Among 11 crystals that contain zinc, we want one with a band gap of 1.6 eV, accepting a deviation of up to 0.1 eV. The candidates are run one by one with MS2 in GPAW.

Below are the values of mean nearest-neighbour distance for all candidates, as obtained in earlier calculations.

```
candidate         structure  mean nearest-neighbour distance (Å)
KZnF3      cubic perovskite                               2.2008
ZnCdHgTe3              P3m1                               2.7173
ZnS                  P6_3mc                               2.3349
ZnTe            zinc blende                               2.6257
ZnPt3            Cu3Au type                               2.7324
ZnCd2Se3              I-4m2                               2.5539
ZnSe            zinc blende                               2.4483
ZnS                wurtzite                               2.3340
ZnO             zinc blende                               1.9763
YZn               CsCl type                               3.0720
ZnS             zinc blende                               2.3361
```

Within crystals that contain zinc, earlier results link a larger mean nearest-neighbour distance to a smaller band gap in most cases. This relation shapes the choice of candidates. The first candidate is ZnS (P6_3mc), and its band gap comes out as 2.5 eV. The result is above the target, which points to a crystal with a larger mean nearest-neighbour distance. Next is ZnCd2Se3 (2.5539 Å), giving 1.1 eV. A linear estimate from the two most recent results gives a mean nearest-neighbour distance of about 2.4757 Å. The nearest remaining crystal is ZnSe, with 2.4483 Å, and it gives 1.7 eV. With this value inside the tolerance, the search is complete and this crystal is the answer.